# Search among crystals that contain strontium for a target formation energy

Which of 10 crystals that contain strontium has a formation energy of -0.694 eV/atom, within 0.100 eV/atom? We calculate the formation energy for one candidate at a time, with r2SCAN in VASP 6.6.1. Earlier calculations give the following volume per atom for the candidates:

```
candidate   structure  volume per atom (Å³)
NaSrIn3P4       P-43m                  27.7
Ba2SrHf3O9       Cmmm                  14.2
SrZrAl2O6       I-42m                  10.1
SrMnInO4         I4mm                  12.5
SrBi2            Cmcm                  34.1
BaSrS3         I4_1md                  27.7
SrCaRu2O6        Imm2                  11.9
BaSrZrHfO6       P4mm                  14.4
BaSrHf2O6       I-42m                  14.0
Sr2In2O5         Ima2                  15.7
```

Earlier results for crystals that contain strontium show that those with a larger volume per atom mostly have a higher formation energy. This guides the choice.

Starting with BaSrS3, we obtain a formation energy of -1.881 eV/atom. Below target. The next candidate, SrBi2, has a larger volume per atom of 34.1 Å³ and gives -0.698 eV/atom. This crystal is therefore the one looked for. Search complete after two runs.